For Al4Sb3As (I-42m), the aim is to locate the biaxial strain in the (001) plane at which the strain normal to the plane equals -1.3 % within 0.2 %. The runs below were done with PBEsol in Quantum ESPRESSO. Calculations for this entry are available only at -2.4, -1.2, +1.2 and +2.4 %.

The first run, at -1.2 %, gives 1.2 %. So far the result is too high. It is known that a crystal that is stretched in a plane usually gets thinner across it, so +1.2 % is the natural next step, and it gives -1.2 %. With this the result falls inside the tolerance, so no further runs are needed.